We seek, among 12 films with (010) faces, one with an electron affinity of 3.870 eV (tolerance 0.090 eV). Candidates are calculated one by one with r2SCAN in VASP 6.6.1. We begin with the band gap of each candidate, known from earlier calculations.

```
candidate           crystal structure    film  band gap (eV)
ZnBeHgTe3(010)                     Cm   4.3 Å           2.15
ZnCd2Hg3Te3S3(010)                 Cm  13.0 Å           0.85
HfO2(010)                      Pca2_1  10.0 Å           4.09
AlBN2(010)                         Cm   4.0 Å           1.48
PbF2(010)                        Pnma   9.6 Å           4.72
PbSnS2(010)                      Amm2   8.1 Å           1.44
Lu2Se3(010)                      Immm  11.0 Å           1.93
MgCd2C3N6(010)                   C2/m   5.2 Å           2.62
In3Sb2As(010)                    Imm2  13.5 Å           0.58
In3AsPN(010)                       Cm   4.0 Å           1.88
Al3Ga2P5(010)                      Cm   5.8 Å           0.74
Cd3Se2S(010)                   Cmc2_1   7.4 Å           1.83
```

We are guided by earlier results for films with (010) faces: where the band gap is larger, the electron affinity is mostly smaller.

The first candidate is PbF2(010). Its electron affinity comes out at 1.604 eV.

Since the value falls short of the target, we choose a smaller band gap: AlBN2(010) (1.48 eV), which gives 3.446 eV.

The linear estimate for the band gap is about 0.73 eV. The nearest candidate left is Al3Ga2P5(010) (0.74 eV), giving 5.029 eV.

From the last two results, a straight line places the target at about 1.28 eV in band gap. We take PbSnS2(010) (1.44 eV) and obtain 3.952 eV.

The result agrees with the target of 3.870 eV within the tolerance, so this is the crystal sought.